**A target band gap among crystals that contain selenium**

The target is a band gap of 0.17 eV, within 0.04 eV, and the candidates are 10 crystals that contain selenium. Calculations with PBEsol+D3 in GPAW are run for one of them at a time. For the structures themselves we relied on a previous relaxation with PBE+D3(BJ).

Each candidate's mean atomic mass is known in advance. Here they are.

| candidate | structure | mean atomic mass (u) |
|---|---|---|
| Bi2Sb2TeSe3S2 | Pm | 109.01 |
| GaIn3Se4 | P2_1/m | 91.26 |
| GaInTeSe | R3m | 97.78 |
| Al2SeS | P-6m2 | 41.25 |
| Ga3SeS2 | C2/m | 58.71 |
| Ga2Tl2TeSe3 | P3m1 | 114.09 |
| Bi2As2Te5Se | P2/m | 128.48 |
| Bi2TeSe2 | R-3m | 140.70 |
| Sn2SeS3 | P3m1 | 68.76 |
| In6Te2Se3S | Cm | 101.09 |

Among crystals that contain selenium, a higher mean atomic mass has mostly gone with a smaller band gap in earlier results. We use this to decide which candidate to try.

Our first choice is Sn2SeS3. The result is 0.56 eV. We are above the target, so we move to a higher mean atomic mass and take GaInTeSe (97.78 u). The result is 0.28 eV. If we draw a straight line through the last two results, the target falls at a mean atomic mass of roughly 109.18 u. The closest candidate left is Bi2Sb2TeSe3S2, at 109.01 u, which yields 0.18 eV. The search is complete after three runs, since this crystal meets the requirement.